The target is a band gap of 1.524 eV for ZrHf2TiS8 (P-42m), with a tolerance of 0.008 eV. The pressure is varied, and each setting is calculated with HSE06 in VASP. These calculations start from structures relaxed with a different method, LDA. Only the values 0, 2.5, 5, 7.5 and 10 GPa can be sampled in the calculations.

We start at 7.5 GPa. The result is 1.411 eV. The value is too low. A second run, at 2.5 GPa, is needed to see which way to go. It gives 1.491 eV.

From a straight line through the last two points, the target lies at about 0.4 GPa. The run at 0 GPa gives 1.530 eV. At 0 GPa, the value is 1.530 eV. This meets the target of 1.524 eV. The search took three runs.